### Which of the crystals that contain boron has the wanted maximum zone-centre phonon frequency without LO shift

Here I look among 13 crystals that contain boron for one with a maximum zone-centre phonon frequency without LO shift of 1185 cm⁻¹ within 20 cm⁻¹, calculating each candidate in turn with PET-MAD-S 1.6 in UPET. For each candidate I already know the volume per atom from earlier calculations:

| candidate | structure | volume per atom (Å³) |
|---|---|---|
| GaB6Sb2As5 | R3m | 16.2 |
| GaBAs2 | R3m | 18.0 |
| GaAg2BS4 | I-4 | 18.8 |
| Ga2B2PN3 | Cm | 10.2 |
| GaB4Sb2N3 | R3m | 12.1 |
| In4B4As3P5 | Pmm2 | 18.7 |
| B4P3N | R3m | 10.3 |
| Al3GaB2N6 | P3m1 | 9.1 |
| AgBO2 | I-42d | 9.2 |
| GaBSbN | P3m1 | 15.2 |
| B8PN7 | Cm | 6.5 |
| KLi2BN2 | I4/mmm | 11.6 |
| YSc4BN6 | P2/m | 11.3 |

I choose using a trend from earlier results for crystals that contain boron: where the volume per atom is larger, the maximum zone-centre phonon frequency without LO shift is mostly lower. I begin with YSc4BN6 and get a maximum zone-centre phonon frequency without LO shift of 704 cm⁻¹. Since that falls short, I pick B8PN7, with the smaller volume per atom of 6.5 Å³. Its result is 1185 cm⁻¹. This crystal meets the requirement, and the search ends.